Sought is the share of Se replaced by S that brings the lattice parameter a of CsHgSbSe3 (Cmc2_1) to 4.0604 Å, to within 0.0080 Å, as calculated with LDA in VASP 6.6.1. The setting must be one of 0, 33.3, 50, 83.3 and 100 %, as no other runs are possible.

The first run, at 50 %, gives 4.1371 Å.
Too high so far. A second run at 83.3 %, needed to see the direction, gives 4.0851 Å.
By a linear estimate from the last two runs, the target lies near 99 %. The closest setting available, 100 %, gives 4.0600 Å.
The search therefore ends here, after three runs, with a result close enough to 4.0604 Å.